Crystals of space group P-6m2 that contain carbon: finding a match for a target density of states near the Fermi level

We're looking among 11 crystals of space group P-6m2 that contain carbon for one with a density of states near the Fermi level of 0.139 states/eV per atom, to within 0.010 states/eV per atom. We work through them one by one, using LDA in SIESTA. Before any of this, the crystal structures were relaxed using PBEsol. For guidance, this is the known mean atomic mass of each candidate:

| candidate | mean atomic mass (u) |
|---|---|
| ZrWC2 | 74.77 |
| GaHg2BC2 | 84.29 |
| GaAu2BC2 | 83.08 |
| ZrMoC2 | 52.80 |
| Li2GaBC2 | 19.74 |
| Na2GaBC2 | 25.09 |
| NbMo2CN2 | 54.14 |
| GaAg2BC2 | 53.38 |
| ZrHfC2 | 73.43 |
| Ge3C | 57.48 |
| AlGaW4C2 | 107.01 |

Looking at earlier results for crystals of space group P-6m2 that contain carbon, we see that a higher mean atomic mass usually comes with a higher density of states near the Fermi level. That tells us where to look.

1. Our first calculation is for Li2GaBC2, and it gives 0.104 states/eV per atom.
2. This is too low. A crystal with a higher mean atomic mass is next. This is Na2GaBC2, with a mean atomic mass of 25.09 u. It gives 0.140 states/eV per atom.

This one meets the target of 0.139 states/eV per atom within the tolerance, which makes it the crystal we were after.